Using PBE in Quantum ESPRESSO, the pressure is varied until the volume per atom of NaS (P6_3/mmc) lies within 0.20 Å³ of 20.20 Å³. The available settings were limited to 0, 2, 4 and 6 GPa.

The first run, at 0 GPa, gives 22.79 Å³.

With the value too high, the choice of the next setting follows from the fact that pressure lowers the volume per atom. It is 4 GPa, with a result of 20.15 Å³.

Here the target of 20.20 Å³ is met within the tolerance, after two runs in total.